**Searching crystals of space group Imm2 that contain carbon for a target Young's modulus**

This search looks among 10 crystals of space group Imm2 that contain carbon for one whose Young's modulus equals 180 GPa, within 10 GPa. Candidates are calculated one after the other with PBEsol in VASP 6.6.1.

Earlier calculations provide the volume per atom for every candidate, as shown in the following table.

| candidate | volume per atom (Å³) |
|---|---|
| Ta2SeC | 14.17 |
| Si9C | 17.70 |
| TaNbC2 | 11.34 |
| Si4SnC5 | 11.30 |
| SiC3 | 8.05 |
| Si3C | 14.69 |
| Si5C | 16.21 |
| TaMoC2 | 10.75 |
| SiSnC2O8 | 11.51 |
| Hf4NbC3N2 | 11.64 |

Earlier results for crystals of space group Imm2 that contain carbon show that those with a larger volume per atom mostly have a lower Young's modulus. The next candidate is chosen with this in mind.

For the first candidate, SiC3, the calculation gives 602 GPa.

To bring the value down, the next candidate should have a larger volume per atom. The choice is Si3C, at 14.69 Å³, which gives 185 GPa.

This crystal is the one that was looked for, so the search ends here.